Which of 10 antimony-doped crystals that contain tin has a substitution energy of 0.47 eV, within 0.08 eV? To answer this, we calculate the substitution energy with PET-OMat-S in UPET 0.3.1, one candidate at a time.

Earlier calculations already give the distance to the site's neighbours of each candidate, as listed in the table below.

```
candidate,crystal structure,defect,mean distance to neighbours (Å)
SiSn3S8,–,"Sb-doped, sheet, cell of 24 atoms",2.6599
SnP,rock salt,"Sb-doped, cell of 32 atoms",2.7919
Si3SnO8,P2/m,"Sb-doped, cell of 48 atoms",1.9880
SiGe2Sn,P3m1,"Sb-doped, cell of 36 atoms",2.7460
SiSnC2,P3m1,"Sb-doped, cell of 32 atoms",2.1698
SiSn,R3m,"Sb-doped, cell of 30 atoms",2.7357
MgCdSn2P4,I-4,"Sb-doped, cell of 32 atoms",2.7437
Si2GeSnO8,Immm,"Sb-doped, cell of 48 atoms",1.9809
CdSnO3,R32,"Sb-doped, cell of 30 atoms",2.0700
SiGe4Sn3,P3m1,"Sb-doped, cell of 32 atoms",2.7599
```

Among antimony-doped crystals that contain tin, earlier results show a general pattern: where the distance to the site's neighbours is larger, the substitution energy is mostly lower. This helps guide the search.

We begin with Sb-doped SnP. Its substitution energy comes out as 0.25 eV. As the value falls short of the target, a crystal with a smaller distance to the site's neighbours is chosen next. This is Sb-doped MgCdSn2P4, at 2.7437 Å, and the result is 1.81 eV. This is above the target. A larger distance to the site's neighbours should help. Sb-doped SiGe4Sn3 has a distance to the site's neighbours of 2.7599 Å, and its result is −0.14 eV. Below the target: a smaller distance to the site's neighbours is needed, and Sb-doped SiGe2Sn, at 2.7460 Å, gives 0.40 eV. This matches the target within the tolerance, so this crystal is the one we were looking for.